## Screening crystals of space group Amm2 by formation energy

Among 11 crystals of space group Amm2 I want to find one with a formation energy of -0.5767 eV/atom, within 0.0600 eV/atom. The formation energy is computed with PBE in GPAW 26.7.0 for one candidate after another. For each candidate the mean nearest-neighbour distance is already available from earlier calculations. I list them here.

| candidate | mean nearest-neighbour distance (Å) |
|---|---|
| ZrHfRe2Si2 | 2.593 |
| TiAl4W | 2.693 |
| NiPd5Si2Ge | 2.432 |
| Ba4Nb2AlFeO12 | 2.124 |
| LaCeNi5Cu5 | 2.542 |
| BaScSiGe | 2.796 |
| Mo2SiGe3 | 2.662 |
| Ga4BiSb3 | 2.701 |
| TiGe2SnO6 | 1.921 |
| HfTa6NbSi8 | 2.672 |
| Mg5Al3 | 2.997 |

Among crystals of space group Amm2, a larger mean nearest-neighbour distance has mostly gone with a higher formation energy in earlier results, so I let that steer the search.

To begin, I calculate TiAl4W and obtain a formation energy of -0.2052 eV/atom. The result is too high. The next candidate should have a smaller mean nearest-neighbour distance, so I take LaCeNi5Cu5, with 2.542 Å, and obtain -0.2582 eV/atom. That is too high, so I turn to a crystal with a smaller mean nearest-neighbour distance: NiPd5Si2Ge, at 2.432 Å. It gives -0.5774 eV/atom. That meets the target -0.5767 eV/atom within the tolerance, so the search ends with this crystal.